The task is to find the biaxial strain in the (110) plane at which La2CuO4 (I4/mmm) has a mean nearest-neighbour distance of 2.152 Å, within 0.002 Å, using PBEsol calculations in VASP 6.6.1. The calculations can only be run at a fixed set of settings: 0, +1.2, +2.4 and +3.6 %.

A first calculation is made at 0 %. It returns 2.124 Å.

The result so far is too low, and physics points the way: stretching a crystal usually moves its atoms apart. Moving accordingly to +1.2 % gives 2.135 Å.

A linear estimate puts the target at about +3.1 %. With +3.6 % as the closest available setting, the calculation returns 2.159 Å.

Going by a straight line through the last two runs, the target should be near +2.9 %. The nearest setting, +2.4 %, produces 2.147 Å.

Here the search comes up empty. Results for the neighbouring settings +2.4 % and +3.6 % enclose the target of 2.152 Å, but both miss the tolerance. Closest is +2.4 %, at 2.147 Å, and a straight line between the two results meets the target near +2.9 %.

The table that follows gathers every run in this search, from first to last.

```
strain (%)  mean nearest-neighbour distance (Å)
0                                         2.124
1.2                                       2.135
3.6                                       2.159
2.4                                       2.147
```